Among 9 crystals of three elements, which one has a minimum direct gap of 0.70 eV, within 0.06 eV? WC+SOC calculations in GPAW 26.7.0 are run for one candidate at a time. Before these calculations, all structures had been relaxed with PBE.

Known mean atomic mass for each candidate:

```
candidate	structure	mean atomic mass (u)
RbZnF3	cubic perovskite	41.6
LiAgCl2	P3m1	46.4
Ga2InP3	P6_3mc	57.9
Ga2AsP	P3m1	61.3
Ga2AsP	R3m	61.3
Al2AsP	P3m1	40.0
LiAuCl2	P3m1	68.7
LiCuCl2	P3m1	35.3
Cd4SeS3	P3m1	78.1
```

For crystals of three elements, earlier results indicate that the minimum direct gap is mostly smaller where the mean atomic mass is higher. The search uses this to decide which candidate to try.

Run 1 is LiAgCl2. Its minimum direct gap comes out as 2.18 eV. Above the target. A higher mean atomic mass is needed, so Ga2AsP (P3m1) comes next, with 61.3 u. Its result is 0.56 eV. Too low, so the search moves to a lower mean atomic mass. Ga2InP3 has 57.9 u and gives 0.69 eV. This is the one that was looked for, with the target of 0.70 eV met.